The target was a density of 5.562 g/cm³ for CaCuO2 (P4/mmm), within 0.030 g/cm³, reached by varying the pressure. The calculations used PET-OMAD-S in UPET 0.3.1. Runs were possible only at 0, 5, 10 and 20 GPa.

The search started at 0 GPa, which gave 4.904 g/cm³.

The value so far was too low. Since pressure raises the density, the next run used 5 GPa, which gave 5.096 g/cm³.

The last two results, joined by a straight line, pointed to about 17.1 GPa. The nearest setting was 20 GPa, which gave 5.572 g/cm³.

As this lay within the tolerance, the search stopped here, having used three runs.